**Searching among crystals that contain aluminium for a wanted bulk modulus**

Calculations with LDA in VASP are used to identify which of 11 crystals that contain aluminium reaches a bulk modulus of 198.14 GPa, within 6.00 GPa, by taking the candidates one at a time.

The table below lists, for each candidate, the formation energy obtained in earlier calculations.

| candidate | formation energy (eV/atom) |
|---|---|
| NaAlGe (half-Heusler) | -0.0850 |
| Al3Co (Cu3Au type) | -0.2450 |
| ScAlBi2O6 (R3) | -2.6151 |
| ScZnAlO4 (R3m) | -3.1307 |
| YSc2AlN4 (P2/m) | -1.9004 |
| LiAlGe (half-Heusler) | -0.3413 |
| AlCuSeS (R3m) | -0.7069 |
| Al2Co (Cmmm) | -0.3839 |
| Al4Sb2AsP (I-4) | -0.3140 |
| ZnAl2Se2S2 (Cmm2) | -0.9464 |
| Al5AsP4 (R3m) | -0.5724 |

For crystals that contain aluminium, earlier results suggest that the formation energy and the bulk modulus tend to move in opposite directions: a higher formation energy mostly comes with a lower bulk modulus. This guides the choice of candidates.

1. The search begins with AlCuSeS, which yields 78.32 GPa.
2. The result falls short of the target. We therefore choose ScAlBi2O6, with its lower formation energy of -2.6151 eV/atom, and the calculation gives 138.42 GPa.
3. Since the value lies below the target, we turn to a crystal with a lower formation energy, namely ScZnAlO4 with -3.1307 eV/atom, and obtain 200.97 GPa.

This is within the tolerance around the target of 198.14 GPa, so the crystal sought has been found.